Here the search runs over crystals, not settings: 10 crystals with the Heusler structure, each calculated in turn with PBEsol in VASP 6.6.1, until one has a volume per atom of 10.31 Å³ within 0.30 Å³.

Here are the candidates with their known mean atomic mass:

```
candidate,mean atomic mass (u)
V2ReW,117.98
CoNi2Si,51.10
ZrFe2C,53.73
Cs2BrF,91.18
LiIn2Ir,107.20
CuAu2Bi,166.62
ScInCu2,71.72
AlCu2Ru,63.79
TiZnCu2,60.08
ZrGaCo2,69.70
```

For crystals with the Heusler structure, earlier results suggest that the volume per atom is mostly larger when the mean atomic mass is higher. We let this guide the search. First comes TiZnCu2: 12.91 Å³. That is too high, so the next crystal should have a lower mean atomic mass: CoNi2Si, with 51.10 u. It gives 10.48 Å³. So this is the crystal we wanted, found after two runs.